The question is which of 13 crystals that contain hafnium has an effective electron mass of 0.618 mₑ, within 0.020 mₑ. The effective electron mass is calculated for one candidate at a time with PBE in the unnamed plane-wave code.

The table below lists the band gap of each candidate, as known from earlier calculations.

```
candidate   structure  band gap (eV)
Zr3Hf3N8         Imm2           0.75
Mg2ZrHfO6      P4/mmm           0.70
Ba3HfSn2O9     P4/mmm           1.27
HfSi2SnO8        Cmmm           2.56
Hf2Si3C5         P3m1           1.03
ZrHfSiGeO8         Pm           3.79
HfTiGe2O8        Immm           1.45
HfSiGe2O8        Pmmm           1.37
Hf3Ge3N8           Cc           2.26
ZrHfGe2O8          Cm           3.40
Hf3Sn3N8          P-6           1.06
ZrHf2N4            Pm           2.22
Hf4SeS7           R3m           0.55
```

Among crystals that contain hafnium, the earlier results show a trend: a larger band gap mostly comes with a larger effective electron mass. This tells us where to look. I started with HfSi2SnO8, whose effective electron mass comes out as 0.362 mₑ. That falls short, so the next candidate is ZrHfSiGeO8, with a larger band gap of 3.79 eV. Its result is 0.862 mₑ. A straight line through the last two results puts the target at a band gap of about 3.19 eV. Of the remaining candidates, ZrHfGe2O8 is closest, at 3.40 eV, and it gives 0.615 mₑ. That is within tolerance, so this crystal is the answer to the search.